BP (zinc blende) and share of B replaced by Al: a step-by-step search for a wanted heat capacity at 300 K

This search asks which share of B replaced by Al gives BP (zinc blende) a heat capacity at 300 K of 15.8 J/(K·mol of atoms), with a tolerance of 0.5 J/(K·mol of atoms). The answer comes from a series of calculations with PBEsol in VASP 6.6.1. Only 0, 33.3, 66.7 and 100 % are available as settings for the runs, and any answer must be chosen from among them.

To get started, we calculate at 66.7 % and obtain 19.3 J/(K·mol of atoms). This is too high, but from a single run we cannot yet tell which way to go, so we make a second run at 33.3 %. It gives 17.4 J/(K·mol of atoms). The last two runs define a straight line that crosses the target at around 5 %. At 0 %, the closest setting to that, the result is 14.7 J/(K·mol of atoms). Here the search ends without a match. The settings 0 % and 33.3 % sit next to each other, and the target 15.8 J/(K·mol of atoms) falls between their results, but both miss it by more than the tolerance allows. The nearest is 0 %, which gives 14.7 J/(K·mol of atoms), and drawing a straight line between the two results suggests the target would be met at about 14 %.